**Identifying crystals that contain chromium with a target formation energy**

From a pool of 14 crystals that contain chromium, one candidate at a time is calculated with r2SCAN in the unnamed code, with the goal of finding a formation energy of -0.263 eV/atom to within 0.060 eV/atom. The candidates and their known values of the mean atomic mass are given in the following table.

| candidate | structure | mean atomic mass (u) |
|---|---|---|
| CrMoCN | P-6m2 | 43 |
| Cr6GeSn | P-3m1 | 63 |
| CrW3C2N2 | Fmm2 | 82 |
| TaCrC2 | P4/mmm | 64 |
| Cr2Ga | I4/mmm | 58 |
| Nb3CrN4 | Imm2 | 48 |
| Ta4CrRu3N4 | I4mm | 95 |
| CrMo3N4 | P-6m2 | 49 |
| Cr3P | I-42m | 47 |
| CrW3Mo2N6 | R3 | 73 |
| TiCrMo2N4 | P2/m | 43 |
| Ca2Cr2O5 | P4/mmm | 29 |
| HfTa2CrW2 | C2/m | 160 |
| Ti3Cr2N5 | C2/m | 32 |

Previous results for crystals that contain chromium reveal a positive correlation: those with a higher mean atomic mass mostly exhibit a higher formation energy. This informs the order of evaluation.

The search starts with TiCrMo2N4, yielding -0.808 eV/atom. The result is below the target, so TaCrC2, with a higher mean atomic mass of 64 u, is calculated next and gives -0.362 eV/atom. A linear estimate based on the two latest results gives a mean atomic mass of about 69 u. The closest remaining crystal, CrW3Mo2N6 (73 u), yields -0.367 eV/atom. CrW3Mo2N6 does not follow the expected trend, as its result lies further from the target. Evidently the mean atomic mass is not decisive on its own, and further candidates are calculated. With the value too low, a higher mean atomic mass is sought, and CrW3C2N2 (82 u) is selected. It returns -0.280 eV/atom. This crystal therefore meets the criterion of -0.263 eV/atom, and the search concludes after four runs.